### Finding the biaxial strain in the (100) plane at which SiGe3 (P-4m2) has a given volume per atom

Find the biaxial strain in the (100) plane for which the volume per atom of SiGe3 (P-4m2) equals 22.133 Å³, within 0.040 Å³. The calculations use PET-MAD-S 1.6 and run in UPET. A calculation is possible at -3, -2, -1 and 0 %, but at no other setting.

The first run is at -1 %. It gives 21.821 Å³.

The value so far is too low. We know that stretching a crystal usually gives it more volume. So the next setting is 0 %, on the side this points to. It gives 22.127 Å³.

That is within the tolerance, and no further run is needed.